Calculations with LDA in VASP 6.6.1 are run on 15 crystals that contain nitrogen in turn. The aim is a minimum direct gap of 3.869 eV. The tolerance is 0.100 eV.

The table below gives the known mean atomic mass of each candidate.

| candidate | mean atomic mass (u) |
|---|---|
| Al3InN4 (Pmm2) | 31.5 |
| Si3Ge3N8 (P-6) | 29.6 |
| ScAl5N6 (R3) | 22.0 |
| Al5GaN6 (R3) | 24.1 |
| B3PN2 (Imm2) | 15.2 |
| YSc2In2N5 (R3m) | 47.8 |
| AlN (rock salt) | 20.5 |
| YScAlN3 (P3m1) | 33.8 |
| Al2GaN3 (Imm2) | 27.6 |
| Y6InBN8 (C2/m) | 48.2 |
| YSc2In2N5 (I4mm) | 47.8 |
| Al5InN6 (R3) | 27.8 |
| Al3InN4 (P3m1) | 31.5 |
| HfSi2N4 (R3m) | 41.5 |
| ZrGe5N8 (R-3m) | 40.5 |

Earlier results for crystals that contain nitrogen show that those with a higher mean atomic mass mostly have a smaller minimum direct gap. This guides the choice of candidates.

The search starts with ScAl5N6. The result is 4.110 eV. Since the value is too high, the next crystal needs a higher mean atomic mass. Al5GaN6 has a mean atomic mass of 24.1 u. Its calculated value is 3.931 eV. The sought crystal has been found. No further candidates are checked.